This work finds, by r2SCAN+rVV10 calculations with VASP, the share of S replaced by Te for which the formation energy of WMo3Se3S5 (Pm) equals -0.8161 eV/atom to within 0.0300 eV/atom. The accessible settings are limited to 0, 20, 60, 80 and 100 %.

At 60 %, the initial calculation yields -0.5922 eV/atom.

Above target after one run, the search continues at 80 %, with a result of -0.4996 eV/atom.

From a straight line through the two latest results, the target lies near 12 %. We use 20 %, the closest setting, and obtain -0.8110 eV/atom.

Since this matches the target of -0.8161 eV/atom within the tolerance, no further runs are needed.